Finding the pressure that gives Hf3SnO8 (P-43m) a target band gap

The question addressed here is what pressure gives Hf3SnO8 (P-43m) a band gap of 4.15 eV, to within 0.01 eV. Each step is a calculation with LDA, carried out in Quantum ESPRESSO 7.5. The available settings are limited to 0, 2.5, 5 and 10 GPa.

A first calculation at 0 GPa returns 4.03 eV. An undershoot at the very first run, which used the outermost setting, leaves a single direction open. Moving one step in that direction, to 2.5 GPa, gives 4.07 eV.

That moved towards the target without reaching it. Going further, to 5 GPa, yields 4.10 eV. A straight line through the last two runs reaches the target at about 9.2 GPa. The nearest available setting is 10 GPa, which gives 4.16 eV. This meets the target within the tolerance, and the search finished after four runs.